**The surface energy of films with (11-20) faces that contain carbon: a screening study**

Calculations with SevenNet-0 in SevenNet are made one candidate at a time to find which of 14 films with (11-20) faces that contain carbon has a surface energy of 2.933 J/m², within 0.090 J/m².

The table lists the mean nearest-neighbour distance of the candidates, as obtained in earlier calculations.

\begin{tabular}{lrrr}
\hline
candidate & crystal structure & film & mean nearest-neighbour distance (Å) \\
\hline
HfWC(11-20) & P3m1 & 4.6 Å & 2.10 \\
SnGeSiC(11-20) & P3m1 & 5.6 Å & 2.06 \\
Si2GeSnC2(11-20) & P3m1 & 7.0 Å & 1.99 \\
Zr3NbC4(11-20) & R-3m & 8.2 Å & 2.23 \\
Si4Ge2SnC3(11-20) & R3m & 7.0 Å & 2.06 \\
Nb2CN(11-20) & R-3m & 9.4 Å & 2.14 \\
SiPbC2(11-20) & P3m1 & 6.8 Å & 2.01 \\
TaAlSiC(11-20) & R3m & 4.5 Å & 2.18 \\
Al2TeC(11-20) & R3m & 9.2 Å & 2.08 \\
HfTaC2(11-20) & R-3m & 9.6 Å & 2.18 \\
TiMoC(11-20) & P3m1 & 7.5 Å & 2.05 \\
HfTiC(11-20) & R3m & 4.7 Å & 2.07 \\
NbVCN(11-20) & P3m1 & 7.2 Å & 2.00 \\
NbMoCN(11-20) & P3m1 & 5.9 Å & 2.09 \\
\hline
\end{tabular}

Among films with (11-20) faces that contain carbon, those with a larger mean nearest-neighbour distance have mostly had a higher surface energy in earlier results, and the search uses this as a guide.

The first candidate is TiMoC(11-20), with a calculated surface energy of 2.587 J/m².

The result is too low. The next candidate, HfTiC(11-20), has a larger mean nearest-neighbour distance (2.07 Å) and gives 2.326 J/m².

Against the rule of thumb, HfTiC(11-20) moved the result away from the target. The mean nearest-neighbour distance is therefore not the only factor, and the search goes on. With the result too low, the search turns to a larger mean nearest-neighbour distance. HfWC(11-20), with 2.10 Å, gives 2.693 J/m².

A linear estimate based on the last two results points to a mean nearest-neighbour distance of about 2.12 Å, and Nb2CN(11-20), the nearest remaining candidate at 2.14 Å, yields 1.971 J/m².

The result for Nb2CN(11-20) moved away from the target, contrary to the working rule, so the mean nearest-neighbour distance does not determine the outcome alone. The search continues. With the result too low, the search turns to a larger mean nearest-neighbour distance. Zr3NbC4(11-20), with 2.23 Å, gives 2.967 J/m².

This lies inside the tolerance, which identifies this crystal as the one sought.